## Identifying a crystal with a chosen formation energy among crystals that contain titanium

The formation energy is to be calculated, candidate by candidate, for 13 crystals that contain titanium until one matches -0.5197 eV/atom within 0.0900 eV/atom. All runs use r2SCAN in the unnamed code. Below, each candidate is given with its mean nearest-neighbour distance from prior calculations.

| candidate | mean nearest-neighbour distance (Å) |
|---|---|
| Ti3Al2MoN2 (P3m1) | 2.26 |
| TiNbC2 (R-3m) | 2.20 |
| TiTaNbC3 (P3m1) | 2.20 |
| Ti3NbCN3 (P4mm) | 2.11 |
| Ti3C2N (P-3m1) | 2.13 |
| ZrTiC2 (I4_1/amd) | 2.22 |
| Ti4AlRu5 (P4/mmm) | 2.62 |
| Ti3CoPd2Ge3 (Amm2) | 2.48 |
| HfTiO4 (I4_1/a) | 1.89 |
| HfTiSbP (P-6m2) | 2.60 |
| Ti4Al3Ga (Pmmm) | 2.80 |
| Ti2Al2Cu2PtRh (P-4m2) | 2.63 |
| Sr2TiGeO6 (Fm-3m) | 2.07 |

Earlier results for crystals that contain titanium show that a larger mean nearest-neighbour distance mostly goes with a higher formation energy, which guides the choice of candidates.

1. The search begins with Sr2TiGeO6. Its calculated formation energy is -2.9824 eV/atom.
2. The result falls short of the target. We turn to Ti4Al3Ga, whose mean nearest-neighbour distance is larger at 2.80 Å, and obtain -0.4747 eV/atom.

This is the crystal sought, and the search ends after two runs.